# Adjusting the biaxial strain in the (0001) plane to obtain a chosen band gap for Si4SnC5 (P3m1)

The question addressed by these PBE calculations in GPAW 26.7.0 is at which biaxial strain in the (0001) plane the band gap of Si4SnC5 (P3m1) equals 0.56 eV, within a tolerance of 0.03 eV. Runs can be performed at -3.6, -2.4, -1.2 and 0 %, and at no settings in between.

The first run, at 0 %, gives 0.65 eV.

The opening run sat at one end of the available settings, and the value it produced was too high. The remaining candidates all lie on one side, so -1.2 % comes next. Its result is 0.51 eV.

Both neighbouring settings, -1.2 % and 0 %, miss the tolerance, although the target of 0.56 eV lies between their results. The search therefore reports -1.2 % as the closest, with 0.51 eV. Interpolating linearly between the two results gives an estimate of about -0.8 %.